Search among 12 crystals that contain oxygen for a Debye temperature of 562.64 K (tolerance 10.00 K). Each candidate run separately, PBEsol in the unnamed code. Mean atomic mass is available for every candidate:

```
candidate           mean atomic mass (u)
SrCaHf2O6 (Fm-3m)                   58.1
MgTiZnSnO6 (R3)                     35.2
BaTiO3 (R3m)                        46.6
Sr2AlO4 (I4/mmm)                    38.0
ScGaO3 (R-3)                        32.5
BiSbAs2O8 (Pm)                      50.7
Y3InO (Pm-3m)                       79.5
Hf2SiGeO8 (Cmmm)                    48.8
BaCaTi2O6 (Fm-3m)                   36.9
Cs2CuAgO2 (C2/m)                    78.2
SrHf2PbO6 (P4/mmm)                  74.8
MgO (wurtzite)                      20.2
```

Previous results for crystals that contain oxygen: higher mean atomic mass, mostly lower Debye temperature. Used to order the candidates.

1. SrCaHf2O6 first. Result 518.88 K.
2. Below target, so lower mean atomic mass next: BiSbAs2O8, mean atomic mass 50.7 u, gives 289.06 K.
3. BiSbAs2O8 moved the result away from the target, against the rule of thumb. Mean atomic mass does not decide alone. Search continues. To bring the result up, MgO is calculated next, with a lower mean atomic mass of 20.2 u. It gives 560.73 K.

Accepted as the crystal looked for. Total: three runs.